Among 10 crystals of space group Fm-3m that contain oxygen, one with a lattice parameter a of 8.0591 Å to within 0.0300 Å is sought. Each candidate in turn is calculated with HSE06 in the unnamed code. The search can draw on the mean atomic mass of each candidate, already known and given in the table below.

| candidate | mean atomic mass (u) |
|---|---|
| Ba2ZrTaO6 | 64.3 |
| Ba2ZrPdO6 | 56.8 |
| Ba2ZnWO6 | 62.0 |
| KBaTi2O6 | 36.8 |
| Ba2TaInO6 | 66.6 |
| KBaTa2O6 | 63.4 |
| Ba2TaBiO6 | 76.1 |
| Mg2Sc6O | 37.1 |
| Ba2LiRuO6 | 47.9 |
| Ca2ScRuO6 | 32.2 |

Earlier results for crystals of space group Fm-3m that contain oxygen show that those with a higher mean atomic mass mostly have a larger lattice parameter a. This relation guides the choice among the candidates.

For KBaTi2O6, the first candidate, the calculated lattice parameter a is 7.9017 Å.

The result is too low. The next candidate therefore has a higher mean atomic mass: Ba2LiRuO6, at 47.9 u, which gives 8.0377 Å.

The result agrees with 8.0591 Å within the tolerance, which identifies this crystal as the one sought.